The question is which of 12 crystals of two elements has a density of 17.303 g/cm³, to within 0.400 g/cm³. Candidates are calculated one after the other with PET-OMat-S in UPET.

The mean atomic mass of each candidate needs no new calculation. It is given in the table below.

| candidate | mean atomic mass (u) |
|---|---|
| Cu3Pt (R-3m) | 96.43 |
| Ti3Al8 (C2/m) | 32.68 |
| Al7Pt (I4/mmm) | 47.99 |
| NbGe3 (I4/mmm) | 77.70 |
| CaLi2 (cubic Laves) | 17.99 |
| YCu (CsCl type) | 76.23 |
| PdGe (zinc blende) | 89.53 |
| CuS (P6_3mc) | 47.80 |
| Pt3Sn (Cu3Au type) | 175.99 |
| NiRu3 (Cu3Au type) | 90.48 |
| TiBr2 (fluorite) | 69.22 |
| Si3Ge13 (P3m1) | 64.28 |

The choice among candidates rests on a trend seen earlier for crystals of two elements. There, a higher density mostly accompanies a higher mean atomic mass.

PdGe is calculated first. The result is 6.604 g/cm³.

Since the result is too low, a candidate with a higher mean atomic mass is chosen. Pt3Sn has a mean atomic mass of 175.99 u and gives 17.476 g/cm³.

This is the crystal that was looked for. No further candidate needs to be examined.